Calculations with PET-OMat-S in UPET are used to search 8 crystals that contain manganese. The target is a transverse speed of sound of 2.19 km/s, with a tolerance of 0.06 km/s. One candidate is calculated at a time. The table below gives the volume per atom of each candidate, taken from earlier calculations.

| candidate | structure | volume per atom (Å³) |
|---|---|---|
| Mn2Fe9Co | P-6m2 | 10.25 |
| Na4MnNiCl8 | P2/m | 22.45 |
| MnFeC2O6 | R-3 | 10.49 |
| MgMnTe2 | P-3m1 | 25.79 |
| ZrMn6Al3As3 | P-6m2 | 14.23 |
| Ca2Mn2N | P4/mmm | 19.29 |
| Ti8Mn4BeOs3 | Pm-3m | 13.89 |
| MnCrGeP | P3m1 | 13.00 |

We draw on earlier results for crystals that contain manganese. In these, a larger volume per atom usually comes with a lower transverse speed of sound. The search is guided accordingly.

We begin with Ca2Mn2N. The result is 2.78 km/s.

The value is too high. A larger volume per atom is called for, so Na4MnNiCl8 comes next (22.45 Å³). The result is 2.18 km/s.

This crystal meets the requirement, and the search ends.